For Zn2Al3GaO8 (Cm), where does the strain normal to the plane hit -0.838 %, to within 0.200 %, as we vary the biaxial strain in the (001) plane? We find out with MACE-MPA-0+D3(BJ) in MACE. What we have to work with is a fixed set of settings, namely -1.5, -0.75, +0.75 and +1.5 %.

We start at +1.5 %, which gives -1.599 %. What we have so far is too low. Physics helps here: a crystal that is stretched in a plane usually gets thinner across it. Following that, the next setting is +0.75 %, and it gives -0.814 %. That is close enough, and with two runs made the search is finished.